Which biaxial strain in the (0001) plane brings the volume per atom of CaSc2Si2O8 (P-3c1) to 14.91 Å³, within 0.02 Å³? PET-OMat-S calculations in UPET give the answer. We can run at -2.4, -1.6, -0.8 and 0 % only.

At -0.8 %, the first run gives 14.79 Å³.

The current result is too low. This points to 0 %, because stretching a crystal usually gives it more volume, and the run at 0 % gives 14.90 Å³. This meets the target of 14.91 Å³ within tolerance, and no further runs are needed.